### Determination of the thickness of a film with (001) faces required for a target ionisation energy in LiAlO2 (P4_12_12)

For LiAlO2 (P4_12_12), the thickness of a film with (001) faces required to bring the ionisation energy to 5.968 eV, within 0.010 eV, was established by a series of RPBE calculations with SIESTA. The atomic positions and cell parameters had been optimized with PBEsol before these calculations were performed. Only the settings 4.7, 7.8, 11 and 14.1 Å could be sampled in the calculations.

The first calculation, performed at 7.8 Å, yielded 6.194 eV. A second run at 14.1 Å was made to determine the direction, since the first value was too high. It yielded 6.215 eV. Since the previous change moved the result away from the target, the next run was made on the opposite side, at 4.7 Å, yielding 5.970 eV. This is within the tolerance, and the search was therefore ended.

The runs described above are summarized below in chronological order.

```
thickness (Å)	ionisation energy (eV)
7.8	6.194
14.1	6.215
4.7	5.970
```